The question to be answered is at which biaxial strain in the (10-10) plane the density of YScInN3 (P3m1) reaches 6.09 g/cm³, within 0.01 g/cm³. It is answered by calculations with PET-OMat-S in UPET 0.3.1. Only a limited set of settings is available for the calculations, namely -1.6, -0.8, 0, +0.8 and +1.6 %.

At 0 %, the calculation yields 6.15 g/cm³. It is known that stretching a crystal usually lowers its density. With the current value too high, the setting is therefore moved to +1.6 %, and 6.02 g/cm³ is obtained. If the last two points are joined by a straight line, the target is met at roughly +0.74 %. At +0.8 %, the nearest setting that can be used, the result is 6.09 g/cm³. This meets the target: at +0.8 %, the value is 6.09 g/cm³.